To find a crystal among 9 crystals of space group P4mm that contain silicon with a lattice parameter a of 3.2549 Å to within 0.0100 Å, sequential PBE calculations were carried out in SIESTA 5.4.2.

Each candidate is listed below together with its known mean atomic mass.

| candidate | mean atomic mass (u) |
|---|---|
| NiPtSiGe | 88.62 |
| YTaCu2Si4 | 63.66 |
| Hf2Si2PI | 95.17 |
| NiIrSi2 | 76.77 |
| Hf2Si2PCl | 79.93 |
| NiPdSiGe | 66.46 |
| NiPdSi2 | 55.32 |
| CoPdSi2 | 55.38 |
| NiPtSi2 | 77.49 |

The selection relied on a trend observed earlier for crystals of space group P4mm that contain silicon: where the mean atomic mass was higher, the lattice parameter a was mostly larger as well. The first candidate was NiPdSiGe, with a calculated lattice parameter a of 3.3213 Å. The value lay above the target, and the search moved to a lower mean atomic mass. The candidate YTaCu2Si4, with a mean atomic mass of 63.66 u, gave 3.6702 Å. The value for YTaCu2Si4 did not follow the rule of thumb and lay further from the target. The mean atomic mass alone thus did not decide the outcome, and the search proceeded. Since the value exceeded the target, the next candidate was chosen with a lower mean atomic mass. The calculation for NiPdSi2 (55.32 u) yielded 3.2487 Å. This value fell within the tolerance, so the crystal was accepted and the search was concluded.